## Finding the biaxial strain in the (100) plane at which CrP (Pnma) reaches a set density

This search concerns CrP (Pnma): which biaxial strain in the (100) plane gives a density of 5.90 g/cm³, within 0.02 g/cm³? Each run is a PBE calculation in VASP. We can only run the calculations at -4.5, -3, -1.5 and 0 %.

First setting: 0 %. Result: 5.69 g/cm³. So far the result is too low. We know that stretching a crystal usually lowers its density, so the next run uses −1.5 %. It gives 5.80 g/cm³.

From the last two runs, a linear estimate points to −2.9 %. Rounding to the nearest available setting, we run at −3 % and obtain 5.91 g/cm³. That is within the tolerance, and the search ends after three runs.